At which strain along [100] under uniaxial stress does the volume per atom of BaN2 (C2/c) reach 17.637 Å³, within 0.010 Å³? This is answered by calculations with PBEsol in the unnamed code. Calculations are available only at the following settings: -3.6, -2.4, -1.2 and 0 %.

We begin at 0 %, which yields 17.761 Å³. The present result is too high, and stretching a crystal usually gives it more volume. This points to -2.4 % as the next setting. There the value comes out at 17.635 Å³. The deviation from the target is now within the tolerance. The search therefore ends after two runs. If the runs are interpolated, the setting for exactly 17.637 Å³ comes out at roughly -2.36 %.